Which of the crystals of three elements comes closest to the wanted Young's modulus

The search concerns 12 crystals of three elements. The aim is to find one with a Young's modulus of 50.2 GPa ± 9.0 GPa, calculating the candidates one at a time with r2SCAN in the unnamed plane-wave code. The volume per atom of each candidate is known from earlier calculations and is listed below.

| candidate | volume per atom (Å³) |
|---|---|
| HfGeO4 (P2_1/c) | 10.863 |
| FeCo2Pb (Heusler) | 14.015 |
| MnCo5Pt2 (I4/mmm) | 12.604 |
| LaRuC (P4/nmm) | 19.712 |
| Ge2SnN4 (I-42d) | 12.409 |
| Si7Ge4C (Cm) | 19.057 |
| InAlSb2 (I-42d) | 32.123 |
| MnPtSb (half-Heusler) | 19.986 |
| ZrTaAl2 (P4/mmm) | 17.761 |
| Ge4TeSe3 (R3m) | 25.084 |
| TaNbP2 (P-6m2) | 15.902 |
| ScInN2 (Cm) | 14.911 |

Among crystals of three elements, a larger volume per atom has mostly gone with a lower Young's modulus in earlier results. The choice of candidates follows this.

For the first candidate, MnPtSb, the calculated Young's modulus is 96.5 GPa. The result exceeds the target. The next candidate should have a larger volume per atom, and Ge4TeSe3, at 25.084 Å³, is chosen. It yields 50.8 GPa. The target was 50.2 GPa. This crystal meets it within the tolerance, so the search stops here.